We search 11 films with (100) faces that contain platinum for a maximum atomic spin moment of 3.2 μB, within 0.1 μB, using PBEsol calculations in VASP, one candidate after another.

Before starting, look at the density of states near the Fermi level of the candidates, which earlier calculations provide:

| candidate | crystal structure | film | DOS within 0.2 eV of the Fermi level (states/eV per atom) |
|---|---|---|---|
| Co4Pd2Pt(100) | – | 10 Å, Pt at the surface | 1.106 |
| AlCo2Pt(100) | I4/mmm | 3.6 Å | 1.163 |
| NiPdPt3(100) | – | 8 Å, Ni at the surface | 1.766 |
| Ni3Pd2Pt(100) | – | 13 Å, Pt at the surface | 1.704 |
| Co2NiPt3(100) | C2/m | 13.1 Å | 1.248 |
| FeCoPt(100) | Imm2 | 6.6 Å | 1.066 |
| Ni3PdPt(100) | – | 7 Å, Pt at the surface | 1.757 |
| AlCoPt(100) | I4mm | 5.5 Å | 0.920 |
| CoNiPt(100) | P4/nmm | 6.6 Å | 1.373 |
| Fe2PdPt(100) | I4/mmm | 5.7 Å | 0.891 |
| Ni6Pt(100) | C2/m | 10.0 Å | 1.682 |

Earlier results for films with (100) faces that contain platinum show that those with a higher density of states near the Fermi level mostly have a smaller maximum atomic spin moment, and this guides the choice. We start with AlCoPt(100). Its maximum atomic spin moment comes out as 1.7 μB. With the value below the target, Fe2PdPt(100) is chosen for its lower density of states near the Fermi level of 0.891 states/eV per atom. It yields 3.1 μB. This crystal matches the target of 3.2 μB within the tolerance, so it is the one we were looking for.